Our task is to find, among 11 crystals that contain arsenic, a crystal whose band gap equals 0.71 eV within 0.04 eV. Calculations with revPBE in GPAW are carried out for one candidate at a time. Before these calculations, the structures were relaxed with a different method, PBE.

Each candidate's mean atomic mass is known already, and the table below lists it.

| candidate | structure | mean atomic mass (u) |
|---|---|---|
| LiBeAs | P4/nmm | 30.3 |
| Al4Sb3As | P-4m2 | 68.5 |
| Ga3InAs3P | Pmm2 | 72.5 |
| Ga4BiAs3 | P-4m2 | 89.1 |
| Al2GaIn3Sb4As2 | Cm | 92.1 |
| Al2SbAs | Cm | 62.7 |
| Mn2NiAuAs2 | R3m | 85.9 |
| Na4Ag2SbAs | Amm2 | 63.0 |
| B4Sb3As | P-4m2 | 60.4 |
| Ga6SbAs2P3 | C2 | 65.2 |
| AlInAsP | Pmm2 | 61.9 |

Among crystals that contain arsenic, a higher mean atomic mass has mostly gone together with a smaller band gap in earlier results. We use this tendency to choose among the candidates. The first candidate is LiBeAs. Its band gap comes out as 1.39 eV. The value lies above the target, which points to a crystal with a higher mean atomic mass. For B4Sb3As, with 60.4 u, the result is 0.69 eV. The result matches the target of 0.71 eV within the tolerance, so this is the crystal we were looking for.